**Which pressure brings TiTaGe2O6 (Fm-3m) to the wanted volume per atom**

The question was at which pressure the volume per atom of TiTaGe2O6 (Fm-3m) reaches 11.2 Å³, within 0.1 Å³. I answered it with PBEsol calculations in VASP 6.6.1. For the setting itself, the options are limited to 0, 4, 8 and 16 GPa.

I started at 0 GPa, which gave 12.0 Å³.

With the current value too high, and given that pressure lowers the volume per atom, the sensible next step was 4 GPa. It produced 11.8 Å³.

Drawing a straight line through the last two results puts the target near 16.0 GPa, so I went to the closest setting, 16 GPa, and got 11.2 Å³.

That was close enough, so the search ended after three runs.